This section determines the pressure at which ZnCd2S3 (Imm2) has a density of 4.45 g/cm³, within 0.02 g/cm³, using PET-OMat-S in UPET 0.3.1. At present, runs can be set up at 0, 1.5, 3 and 6 GPa only.

The first run, at 6 GPa, gives 4.85 g/cm³. Because pressure raises the density, a value that is too high calls for a move toward 3 GPa. The run there gives 4.67 g/cm³. According to a straight line through the last two runs, about -0.7 GPa should meet the target. The run at 0 GPa, the closest setting, gives 4.45 g/cm³. The target of 4.45 g/cm³ is met within the tolerance, and no further runs are needed.